Among 12 films with (11-20) faces, find one with an ionisation energy of 3.110 eV (tolerance 0.100 eV). Calculations: HSE06 in the unnamed code, one candidate per run. The crystal structures used here were relaxed with r2SCAN first.

Earlier calculations give the band gap of each candidate:

```
candidate,crystal structure,film,band gap (eV)
Hg3TeS2(11-20),P3m1,8.8 Å,1.4
CsCrS2(11-20),R-3m,7.3 Å,1.6
LiNbO2(11-20),P6_3/mmc,5.7 Å,0.7
Si2GeSn(11-20),R3m,"6.2 Å, H-capped",2.1
GaAlN2(11-20),R3m,6.3 Å,3.2
Al3GaP2N2(11-20),P3m1,5.2 Å,2.2
SrCaCu2P2(11-20),P-3m1,6.0 Å,1.1
WO3(11-20),P6/mmm,12.4 Å,1.9
Ga2InB2Sb5(11-20),R3m,4.1 Å,1.6
Zn5Te4Se(11-20),R3m,8.5 Å,2.7
ScInCu2O4(11-20),P-3m1,4.9 Å,1.6
CsCd4P3(11-20),R-3m,10.9 Å,0.8
```

Going by past results for films with (11-20) faces, those with a larger band gap mostly show a higher ionisation energy, and the candidate is chosen accordingly.

SrCaCu2P2(11-20) goes first and gives an ionisation energy of 4.187 eV.

Since the value is too high, the next candidate is LiNbO2(11-20), whose band gap is smaller (0.7 eV). Result: 3.049 eV.

It matches 3.110 eV, which ends the search after two runs.